Which of the crystals that contain calcium has the wanted maximum zone-centre phonon frequency without LO shift

I search 13 crystals that contain calcium for a maximum zone-centre phonon frequency without LO shift of 504.1 cm⁻¹, within 20.0 cm⁻¹. Each candidate gets its own r2SCAN calculation in the unnamed code. The table below lists the mean nearest-neighbour distance of each candidate from earlier calculations.

| candidate | structure | mean nearest-neighbour distance (Å) |
|---|---|---|
| CaAlAsO | P6_3mc | 2.076 |
| CaHfN2 | I4_1/amd | 2.220 |
| CaMg2ZnCd2Se6 | Cm | 2.568 |
| CaS | rock salt | 2.848 |
| CaSiF6 | Fm-3m | 1.759 |
| CaCoNiSi2 | I-4m2 | 2.427 |
| CaLiF3 | cubic perovskite | 2.001 |
| Ca2CdO3 | P-3m1 | 2.372 |
| Ca2TiSnO6 | Pmm2 | 2.016 |
| Ca4BiSbO | I4mm | 2.712 |
| Ca3In2 | P4/mbm | 3.239 |
| CaClF | P6_3/mmc | 2.516 |
| CaCu2P2 | I4/mmm | 2.482 |

Earlier results for crystals that contain calcium show that those with a larger mean nearest-neighbour distance mostly have a lower maximum zone-centre phonon frequency without LO shift, and I use that to guide the choice.

I start with Ca3In2, which gives 185.6 cm⁻¹. Since the result lies below the target, I pick CaMg2ZnCd2Se6, whose mean nearest-neighbour distance is smaller at 2.568 Å. It gives 300.8 cm⁻¹. The result falls short, so a crystal with a smaller mean nearest-neighbour distance comes next. For CaHfN2 (2.220 Å) I get 562.8 cm⁻¹. A linear estimate places the target at a mean nearest-neighbour distance near 2.298 Å. Among the remaining crystals, Ca2CdO3 with 2.372 Å is closest. It gives 505.8 cm⁻¹. This meets the target 504.1 cm⁻¹ within the tolerance, and the search ends with this crystal.